Tuning the pressure to reach a chosen lattice parameter a for Li2HfF6 (P-31m)

We wanted to find the pressure at which the lattice parameter a of Li2HfF6 (P-31m) came to 4.8217 Å, within 0.0100 Å, and answered this with HSE06 calculations in VASP 6.6.1. The available settings were 0, 3, 6 and 9 GPa, and no calculations were made between or beyond them.

At 0 GPa, the first calculation gave 4.9685 Å. The result so far was too high. Since pressure usually shortens the lattice parameters, the next run used 3 GPa, which gave 4.8872 Å. Treating the last two results as lying on a straight line gave an estimate of about 5.4 GPa, so the next run was made at 6 GPa, yielding 4.8223 Å. This was within the tolerance of the target, and the search ended after three runs.

The following table summarises the runs in the order in which they were done.

| pressure (GPa) | a (Å) |
|---|---|
| 0 | 4.9685 |
| 3 | 4.8872 |
| 6 | 4.8223 |